Problem: which of the 12 crystals of space group P1 has a band gap of 1.60 eV, to within 0.20 eV? The band gap is calculated with r2SCAN in GPAW 26.7.0, one candidate at a time. For reference, earlier calculations provide the mean nearest-neighbour distance of every candidate:

| candidate | mean nearest-neighbour distance (Å) |
|---|---|
| Na6B2Se5S | 2.35 |
| Al2CuAgTe4 | 2.59 |
| ZrGe2S2O4 | 1.87 |
| Si11GeN16 | 1.73 |
| Cd2GeSnAsP3 | 2.43 |
| Si3GeN4O2 | 1.68 |
| Be2SiGeAs2P2 | 2.23 |
| Al4Co2CuPt | 2.41 |
| Na4MgZnSi2O8 | 1.84 |
| SiGeO4 | 1.66 |
| In2CdTe4 | 2.79 |
| Si5C7 | 1.73 |

In earlier results for crystals of space group P1, the mean nearest-neighbour distance and band gap mostly move in opposite directions, a larger mean nearest-neighbour distance going with a smaller band gap. This shapes the choice.

The first candidate is Si3GeN4O2. Its band gap comes out at 4.87 eV.

Since the value exceeds the target, we choose a larger mean nearest-neighbour distance: Al4Co2CuPt (2.41 Å), which gives 0.00 eV.

A straight line through the last two results puts the target at a mean nearest-neighbour distance of about 2.17 Å. Of those left, Be2SiGeAs2P2 is nearest (2.23 Å) and gives 0.94 eV.

Since the value falls short of the target, we choose a smaller mean nearest-neighbour distance: ZrGe2S2O4 (1.87 Å), which gives 2.77 eV.

Conclusion: the search, which took four runs, did not turn up a suitable crystal. By the guiding rule and the values obtained, the mean nearest-neighbour distance ought to lie between 1.87 Å and 2.23 Å. No untried candidate is in that range. The result nearest to it came from Be2SiGeAs2P2, at 0.94 eV.